A search is made among 13 crystals of space group Pmc2_1 for a density of 10.7 g/cm³, within 0.4 g/cm³. One candidate at a time is calculated, with LDA in SIESTA.

Listed below is the mean atomic mass of each candidate, known beforehand.

| candidate | mean atomic mass (u) |
|---|---|
| LiHS | 13.3 |
| FeCoB2 | 34.1 |
| PdPtSi2 | 89.4 |
| InAlN2 | 42.5 |
| FeNiB2 | 34.0 |
| PdPtGe2 | 111.7 |
| MgZnSe2 | 61.9 |
| TaIrSi2 | 107.3 |
| GaNi2Bi | 99.0 |
| NiPtGe2 | 99.8 |
| AlInP2 | 50.9 |
| Li2BrCl | 32.3 |
| PdPtSiGe | 100.6 |

Among crystals of space group Pmc2_1, a higher mean atomic mass has mostly gone with a higher density in earlier results. The choice is guided by this.

TaIrSi2 is calculated first. Its density comes out as 12.6 g/cm³. The result is too high, so a crystal with a lower mean atomic mass is taken next: PdPtSi2, with 89.4 u. It gives 10.2 g/cm³. A linear estimate from the last two results places the target near a mean atomic mass of 93.1 u. The closest remaining candidate, GaNi2Bi at 99.0 u, gives 10.6 g/cm³. With this, a crystal matching the target of 10.7 g/cm³ is identified. The search ends here.